The question is which pressure brings the mean nearest-neighbour distance of Ce2AlRuO6 (P4/mmm) to 2.0223 Å, within 0.0010 Å. It is answered by PBEsol calculations carried out with VASP. Runs are available at 0, 2.5, 5 and 10 GPa and at no intermediate or further settings.

A first run at 0 GPa results in 2.0298 Å.

Because pressure usually brings the atoms closer together, a value that is too high indicates which side to search. The next setting was 5 GPa, and the result was 2.0142 Å.

From the last two runs, a linear estimate gives roughly 2.4 GPa. The next run is therefore at 2.5 GPa, the nearest possible setting, and gives 2.0218 Å.

Since this is close enough to 2.0223 Å, the search is complete.